# Finding the strain along [001] under uniaxial stress at which AgPtMo2 (Pmm2) reaches a wanted mean nearest-neighbour distance

This search targets a mean nearest-neighbour distance of 2.7766 Å (within 0.0020 Å) for AgPtMo2 (Pmm2), varying the strain along [001] under uniaxial stress. All runs use EAM in LAMMPS 22 Jul 2025. Runs can be performed at -2, -1, 0, +1 and +2 %, but not at any intermediate setting.

At +2 %, the first result is 2.7659 Å.

Starting from an extreme setting, the first result came out too low. This leaves the settings on one side only, and the next run, with 0 %, yields 2.7873 Å.

A linear estimate from the last two results points to about +1.0 %, so we run at +1 % and obtain 2.7764 Å.

That result meets the target of 2.7766 Å within the tolerance, and we stop after three runs.